This section describes a search for the pressure that brings the shortest interatomic distance of Al3Pd2 (P-3m1) to 2.524 Å, within 0.002 Å. All runs use PBEsol in the unnamed code. Calculations are available only at the following settings: -2, -1, 0, 0.3, 0.7, 1.5, 3, 5, 7.5 and 10 GPa.

A first calculation is carried out at 0 GPa. It gives 2.517 Å. With the value too low, the relation that pressure usually brings the atoms closer together determines the side on which to continue. The run at -1 GPa returns 2.524 Å. As this lies within the tolerance, the search terminates here.